Control of the maximum zone-centre phonon frequency without LO shift of NbSe2 (single layer) through the biaxial strain in its plane

At which biaxial strain in its plane does the maximum zone-centre phonon frequency without LO shift of NbSe2 (single layer) come to 290.8 cm⁻¹, within 0.5 cm⁻¹? We answered this with r2SCAN calculations in VASP. Only -0.5, 0, +0.5 and +1 % are available as settings for the runs.

The first run, at 0 %, gives 294.9 cm⁻¹. This is too high. To find the direction, we made a second run at -0.5 %, which gives 295.5 cm⁻¹. Since the result moved away from the target, we tried +0.5 % instead. It gives 290.8 cm⁻¹. This meets the target within the tolerance. The search required three runs.